# Screening crystals that contain silver for a target elastic constant C11

We search 13 crystals that contain silver for a crystal with an elastic constant C11 of 86.6 GPa, accepting deviations up to 10.0 GPa. Each candidate is calculated separately with PET-MAD-S 1.6 in UPET. The starting point is the formation energy of the candidates, taken from earlier calculations and given in the following table.

| candidate | structure | formation energy (eV/atom) |
|---|---|---|
| LiAg4Sb2 | R-3m | -0.089 |
| Cs2LaAgCl6 | Fm-3m | -2.188 |
| AgRu2W | Heusler | 0.292 |
| AgIr2W | P4/mmm | -0.005 |
| AgSe | zinc blende | 0.076 |
| AgAu3PtIr | P4mm | 0.122 |
| Li2AlAg | Heusler | -0.114 |
| K2AgBr3 | P-3m1 | -1.556 |
| Cu3Ag3Au2 | P4mm | -0.001 |
| Al2CuAg | P3m1 | 0.003 |
| LiLa2MgAg4 | P4/mmm | -0.218 |
| La2MgTlAg4 | P4/mmm | -0.272 |
| AgAu2Pt | F-43m | 0.063 |

Earlier results for crystals that contain silver show that those with a higher formation energy mostly also have a higher elastic constant C11, and this guides the choice of the next candidate. The calculation for AgIr2W, the first candidate, yields 313.0 GPa. The result is above the target, so we continue with K2AgBr3, a candidate with a lower formation energy (-1.556 eV/atom), and obtain 29.6 GPa. The result is below the target, so we continue with La2MgTlAg4, a candidate with a higher formation energy (-0.272 eV/atom), and obtain 66.3 GPa. To raise the value toward the target, a crystal with a higher formation energy is chosen next: Li2AlAg, at -0.114 eV/atom, which gives 44.2 GPa. The calculation for Li2AlAg does not follow the rule of thumb and leaves the value further from the target. The formation energy is therefore not the sole factor, and the search continues. Because the last result is too low, we move to LiAg4Sb2, whose formation energy of -0.089 eV/atom is higher. The calculation yields 92.2 GPa. The crystal therefore matches the target within the tolerance and is the one the search was looking for.